The aim here is to find the pressure that gives Sr2ZrHfO6 (P4/mmm) a mean nearest-neighbour distance of 2.213 Å, within 0.003 Å. I ran the calculations with PET-OMat-S in UPET 0.3.1. The settings are limited to 0, 4, 8 and 16 GPa, so any run has to use one of them.

The search began at 0 GPa, with a result of 2.245 Å. At this point the result was too high. It is known that pressure usually brings the atoms closer together, and that told me which side to search on. The next setting was 8 GPa, with a result of 2.211 Å. This run meets the target. The answer is 8 GPa, with 2.211 Å, found in two runs.